### Search for a specified formation energy among crystals that contain niobium

This memo describes a search among 13 crystals that contain niobium for one with a formation energy of −1.3057 eV/atom, within 0.1000 eV/atom. Candidates are calculated one by one with PBE in CP2K 2026.2.

The following table summarises the volume per atom of the candidates, taken from earlier calculations.

```
candidate                  volume per atom (Å³)
Ti3Nb3Al2C4 (P3m1)                         13.1
Ta2Nb4N3 (C2/m)                            13.5
Ti2Nb3C2N3 (Amm2)                          10.8
TiNbAl6 (P4/mmm)                           16.0
TaNbW6Si6Ge2 (Fmm2)                        15.4
Nb3VO8 (C222)                              11.7
LuScTaNbO8 (P2)                            12.3
Ta2Nb2WGe5 (R-3m)                          18.0
SrNbO3 (cubic perovskite)                  13.5
NbSbSe4 (Cmmm)                             28.0
YHf2Nb (Pmm2)                              23.4
HfNb2N3 (Immm)                             11.2
NbMo3N4 (P-6m2)                            10.4
```

Earlier results for crystals that contain niobium show that those with a larger volume per atom mostly have a higher formation energy. This guides the choice of the next candidate.

1. For Ta2Nb2WGe5, the first candidate, the calculated formation energy is 0.1873 eV/atom.
2. To lower the result, the next crystal has a smaller volume per atom: HfNb2N3, at 11.2 Å³. Its calculation gives −1.3170 eV/atom.

This crystal matches the target of −1.3057 eV/atom within the tolerance. The search ends after two runs.